**Crystals that contain platinum: selecting by density**

The task is to find, among 10 crystals that contain platinum, one with a density of 18.353 g/cm³, within 0.200 g/cm³. Candidates are calculated one by one with SevenNet-l3i5 in SevenNet.

The mean atomic mass is known for all of them. It is listed below.

| candidate | structure | mean atomic mass (u) |
|---|---|---|
| Pd3Pt | R-3m | 128.59 |
| Sr2PtTeO6 | C2/m | 59.39 |
| Pt2Si | antifluorite | 139.41 |
| Ni9PdPt2 | P4/mmm | 85.40 |
| Fe2Pd3Pt3 | P4mm | 127.02 |
| GaNiCuPt | F-43m | 96.76 |
| Fe4Co2NiPt | Cmmm | 74.38 |
| NiPtGe | I-4m2 | 108.80 |
| Fe3Ni7PdPt | Pmmm | 73.32 |
| NiPt3 | Cu3Au type | 160.98 |

Earlier results for crystals that contain platinum show a trend. Those with a higher mean atomic mass mostly have a higher density. This guides the choice. For Fe2Pd3Pt3, the first candidate, the calculation gives 14.175 g/cm³. The result is below the target. So the next pick is Pt2Si, with a higher mean atomic mass of 139.41 u. It gives 14.675 g/cm³. The last result is too low. So a crystal with a higher mean atomic mass is next: NiPt3, with 160.98 u. It gives 18.332 g/cm³. This crystal matches the target 18.353 g/cm³. The search stops after three runs.